### Selecting from crystals of two elements by minimum direct gap

Which of 10 crystals of two elements has a minimum direct gap of 2.034 eV, to within 0.200 eV? Each candidate is calculated in turn with revPBE in VASP. These calculations start from structures that had already been relaxed with PBE.

For each candidate, the mean atomic mass is known in advance:

```
candidate  structure  mean atomic mass (u)
SiGe            Pmma                    50
FeSi           P2_13                    42
Si3N4         P6_3/m                    20
Al2O3            R-3                    20
Al2O3            R3m                    20
Si5Ge3          P3m1                    45
Al2O3           C2/m                    20
Al2O3           R-3c                    20
Nb2O5           Cmmm                    38
ZrO2          Pca2_1                    41
```

Among crystals of two elements, a higher mean atomic mass has mostly gone with a smaller minimum direct gap in earlier results. The search uses this to pick the next candidate. Starting with Si3N4, the result is 4.499 eV. Too high, so Nb2O5 is chosen next for its higher mean atomic mass of 38 u. Its result is 2.050 eV. This is the crystal that matches 2.034 eV, so the search finishes here.